# Uniaxial strain along z as a control of the pressure in Ti (hcp)

At which uniaxial strain along z does the pressure of Ti (hcp) come to 3.0 GPa, within 0.1 GPa? We answer this with LDA calculations in the unnamed code. Calculations are available only at -3, -2.5, -2, -1, -0.5, +0.5, +1, +1.5, +2, +2.5 and +3 %.

At +1 %, the first calculation yields -1.3 GPa. The value so far is too low. Since stretching a crystal lowers the pressure in it, the next run used -2.5 %, which gave 3.4 GPa. From the last two runs, a linear estimate puts the target at about -2.20 %. The closest available setting is -2 %, which gives 2.7 GPa. Between -2.5 % and -2 %, two adjacent settings, the result passes through 3.0 GPa without either run falling within the tolerance. The search thus ends without a match. The nearest result, 2.7 GPa, belongs to -2 %, and interpolation places the target at about -2.21 %.

The runs described above are listed below in the order in which they were made.

| strain (%) | pressure (GPa) |
|---|---|
| 1 | -1.3 |
| -2.5 | 3.4 |
| -2 | 2.7 |